## Finding a crystal among films that contain arsenic that has the wanted ionisation energy

This entry follows a search through 15 films that contain arsenic for an ionisation energy of 4.84 eV, within 0.10 eV. Each candidate is calculated in turn with LDA, using CP2K 2026.2. The band gap of every candidate is already known from earlier calculations:

```
candidate         crystal structure                    film  band gap (eV)
In2SbAs(110)                  I-42d                  13.4 Å          0.520
AlInAs2(11-20)                 P3m1                   6.2 Å          0.862
NaAsF6(001)                       –   8 Å, F at the surface          5.196
Ga3AsN2(110)                 Cmc2_1                  10.3 Å          1.196
B3AsN2(100)                    Imm2                   8.6 Å          1.477
GaTlAsP(11-20)                  R3m                   4.1 Å          1.193
Al5SbAs2P2(010)                Imm2                   4.0 Å          1.293
GaIn2As3(100)                  Imm2                   8.4 Å          0.936
In2AsP(11-20)                  P3m1                   4.2 Å          1.784
InAs(110)               zinc blende                   4.3 Å          1.465
Ga2In3As2P3(010)               Imm2                   4.0 Å          1.252
AlGa2In2As5(010)                 Cm                   4.1 Å          1.564
NaAsClF5(001)                     –  8 Å, Cl at the surface          3.471
Ga2AsP(11-20)                   R3m                   3.9 Å          1.611
Mn2As2O7(110)                  C2/m                  10.4 Å          0.690
```

Earlier results for films that contain arsenic show that those with a larger band gap mostly have a higher ionisation energy. This helps decide which candidate to try next.

The first candidate is Mn2As2O7(110), with an ionisation energy of 5.15 eV. That is too high, so next comes a crystal with a smaller band gap: In2SbAs(110), at 0.520 eV. It gives 4.78 eV. So this is the crystal we were looking for.